Goal: an electron affinity of 2.70 eV, within 0.07 eV. Candidates: 11 single layers. Method: PBE+D3(BJ) in GPAW, one candidate per run. Earlier calculations give the band gap of each candidate. The table lists them.

```
candidate   band gap (eV)
LiAuI4              0.834
Hf2TiSe6            0.000
WMo2Se4S2           1.607
ZrHf2SeS5           0.905
Pt3SnSe6S2          0.873
SbAsTe2Se           0.744
TiSn4S10            0.673
BiSbBr6             2.571
YSbI6               2.758
AgSbBr4             1.424
CaMg2Cl6            5.559
```

For single layers, those with a larger band gap mostly have a smaller electron affinity. This guides the choice.

1. Hf2TiSe6 is calculated first. Its electron affinity is 5.20 eV.
2. That is too high. So a crystal with a larger band gap is next: CaMg2Cl6, with 5.559 eV. It gives 2.66 eV.

This is the crystal we were looking for.